This part concerns TeO2 (P4_12_12). Using r2SCAN calculations in VASP, I search for the strain along [001] under uniaxial stress at which its density is 5.88 g/cm³, give or take 0.01 g/cm³. Runs are possible only at -2, -1, 0, +1 and +2 %, so the answer has to come from these settings.

I started at 0 %, which gives 5.92 g/cm³. The value so far was too high. Since stretching a crystal usually lowers its density, I moved to +2 %, on the side this points to, and obtained 5.84 g/cm³. From a straight line through the two most recent points, the target should be near +1.0 %. Running at +1 %, the closest available setting, gives 5.88 g/cm³. This result lies within the tolerance, and I ended the search at this point.